Which of 13 crystals of space group Fm-3m that contain oxygen has a lattice parameter a of 8.046 Å, within 0.030 Å? We calculate the lattice parameter a for one candidate at a time, using LDA in VASP.

The mean atomic mass is already known for every candidate. It is listed below.

```json
[
  {"candidate": "MgWPb2O6", "mean atomic mass (u)": 72},
  {"candidate": "Sr2HfPbO6", "mean atomic mass (u)": 66},
  {"candidate": "Ba2HfTaO6", "mean atomic mass (u)": 73},
  {"candidate": "SrCaTi2O6", "mean atomic mass (u)": 32},
  {"candidate": "Sr2TiPbO6", "mean atomic mass (u)": 53},
  {"candidate": "TaPb2BiO6", "mean atomic mass (u)": 90},
  {"candidate": "La2AlFeO6", "mean atomic mass (u)": 46},
  {"candidate": "Sr2NbPbO6", "mean atomic mass (u)": 57},
  {"candidate": "Ba2LaNbO6", "mean atomic mass (u)": 60},
  {"candidate": "BaCaTi2O6", "mean atomic mass (u)": 37},
  {"candidate": "Sr2ZrPbO6", "mean atomic mass (u)": 57},
  {"candidate": "Ba2ZrPdO6", "mean atomic mass (u)": 57},
  {"candidate": "BaLaFe2O6", "mean atomic mass (u)": 48}
]
```

We can make use of earlier results for crystals of space group Fm-3m that contain oxygen. In those, the mean atomic mass and the lattice parameter a mostly rise together, so a higher mean atomic mass points to a larger lattice parameter a.

The search opens with Sr2NbPbO6, whose lattice parameter a turns out to be 8.393 Å. That is too high, so next we pick a crystal with a lower mean atomic mass: BaCaTi2O6, at 37 u. It gives 7.773 Å. Drawing a straight line through the last two results, we expect the target near a mean atomic mass of 46 u. The closest remaining candidate is La2AlFeO6 at 46 u, and it gives 7.480 Å. For La2AlFeO6 the value went the wrong way, although the rule of thumb said otherwise. The mean atomic mass alone does not decide the outcome, and we continue. We are below the target, so the next crystal should have a higher mean atomic mass. Sr2TiPbO6 fits, with 53 u, and gives 8.075 Å. That is close enough to 8.046 Å, and the search ends with this crystal.